Which of 12 crystals that contain bromine has an effective electron mass of 0.394 mₑ, within 0.009 mₑ? The effective electron mass is calculated for one candidate at a time. The calculations use PBEsol in VASP. For each candidate, the band gap has already been calculated. The values are collected below.

```
candidate,band gap (eV)
BaBrF (P4/nmm),4.69
Rb3BrCl2 (P-3m1),4.43
Cs3Bi2Br9 (P-3m1),2.38
Na5BrCl4 (R-3m),4.14
Cs2CuBiBr6 (Fm-3m),0.54
K4Br3Cl (Pm-3m),4.48
Cs3KBr4 (Pm-3m),4.16
SnPbBr2O (Immm),1.28
KSr2AsBr2 (P-6m2),0.57
PbBrCl (Cmmm),2.48
PbSbS2Br (C2/m),1.14
LiCrPBr (P3m1),0.45
```

Among crystals that contain bromine, a larger band gap mostly goes with a larger effective electron mass. Earlier results show this. We use it to pick the next candidate. The first calculation is for PbBrCl. It gives an effective electron mass of 0.309 mₑ. Too low. The next candidate needs a larger band gap. That is Na5BrCl4, at 4.14 eV. Its result is 0.371 mₑ. This lies below the target. A larger band gap should help. Rb3BrCl2 is taken next, with a band gap of 4.43 eV. The result is 0.397 mₑ. This is the crystal we were looking for.